The question is at which pressure the lattice parameter c of InAlN2 (P3m1) reaches 5.34 Å, within 0.01 Å. We answer it with PBEsol calculations in VASP. Any run has to use one of 0, 5, 10, 15 and 20 GPa. Settings in between are not available.

We start at 5 GPa and get 5.41 Å.
So far the result is too high. The physics helps here: pressure usually shortens the lattice parameters. Following that, we run 15 GPa and obtain 5.34 Å.
This is close enough to 5.34 Å, within the tolerance. The search ends after two runs.